### Choosing the biaxial strain in the (001) plane to tune the density of SrO (rock salt)

Question: which biaxial strain in the (001) plane gives SrO (rock salt) a density of 4.97 g/cm³, to within 0.01 g/cm³? Runs with SIESTA at the PBEsol level settle it. The calculations are limited to -1.6, -0.8, 0, +0.8 and +1.6 %.

The run at 0 % comes first and gives 5.09 g/cm³.

+1.6 % is run next, because the value is too high and stretching a crystal usually lowers its density. It gives 4.97 g/cm³. The target, 4.97 g/cm³, is met within tolerance, and the search ends.